**Identification among films with (010) faces that contain silicon of a crystal with a given work function**

The aim is to identify, among 9 films with (010) faces that contain silicon, one whose work function equals 4.636 eV within 0.020 eV. Each candidate is calculated separately in SIESTA 5.4.2 using PBE.

For each candidate, the mean nearest-neighbour distance is available from earlier work and appears in the table below.

```
candidate         crystal structure                     film  mean nearest-neighbour distance (Å)
NiPdSi2(010)                 Pmn2_1                   10.7 Å                                2.365
Ni2Pd2Si3Sn(010)                  –  11 Å, Sn at the surface                                2.403
NiSi(010)                      Pnma                    8.5 Å                                2.281
Ti2PdPtSi4(010)                   –  13 Å, Pd at the surface                                2.511
Si2GeSnC2(010)                   Cm                    5.2 Å                                2.012
Ti2PtIrSi4(010)                   –  13 Å, Ir at the surface                                2.490
HfTiSi2(010)                      –   8 Å, Hf at the surface                                2.629
Ni2Pd2Si3Ge(010)                  –  11 Å, Ge at the surface                                2.384
Ni2SiGe(010)                 P2_1/m                    6.8 Å                                2.298
```

Among films with (010) faces that contain silicon, earlier results indicate that a larger mean nearest-neighbour distance mostly goes with a smaller work function. The choice of candidates follows this trend.

For the first candidate, HfTiSi2(010), the calculation yields 3.154 eV. Too low. The search turns to Si2GeSnC2(010), whose mean nearest-neighbour distance of 2.012 Å is smaller, and finds 4.833 eV. Too high, so NiSi(010) is tried next, with a larger mean nearest-neighbour distance of 2.281 Å. Its result is 4.646 eV. With this result inside the tolerance, the crystal sought has been found after three runs.